Goal: find the biaxial strain in the (0001) plane at which Cd3TeSeS (P3m1) has a volume per atom of 31.16 Å³ (±0.08 Å³). All runs used PET-OMat-S in UPET. Runs are only available at -1.5, 0, +1.5 and +3 %.

The first run, at +3 %, gives 31.78 Å³. So far the result is too high. Because stretching a crystal usually gives it more volume, the setting moves to +1.5 %, which gives 31.20 Å³. That meets the target of 31.16 Å³ within the tolerance, so no further runs are needed.